The aim here is to find the isotropic strain at which Be (hcp) has a shortest interatomic distance of 2.163 Å, to within 0.004 Å. The runs were done with PBEsol in the unnamed code. Bear in mind that we can only look at -3, -2.5, -2, -1.5, -1, -0.5, 0, +0.5, +1, +1.5, +2, +2.5 and +3 %, since those are the settings for which runs can be done here.

A first calculation at 0 % yields 2.205 Å.

The value so far is too high. Since stretching the lattice lengthens the bonds, the next setting to try is -2 %, which gives 2.160 Å.

That meets the target within the tolerance, which ends the search after two runs.